# Setting the minimum direct gap of SiO2 (I-42d) by biaxial strain in the (110) plane

Target: a minimum direct gap of 9.180 eV, within 0.030 eV, for SiO2 (I-42d). Setting varied: biaxial strain in the (110) plane. Method: LMBJ in VASP 6.6.1. Structures come from a prior relaxation with HSE06. Calculations are available only at 0, +1.5, +3 and +4.5 %.

A first calculation at +1.5 % returns 9.394 eV.
Above the target, and with one run the way to go is unclear. The run at +4.5 % gives 8.943 eV.
A straight line through the last two runs reaches the target at about +2.9 %. The nearest available setting, +3 %, gives 9.191 eV.
That result meets the target of 9.180 eV within the tolerance. The search stops after three runs.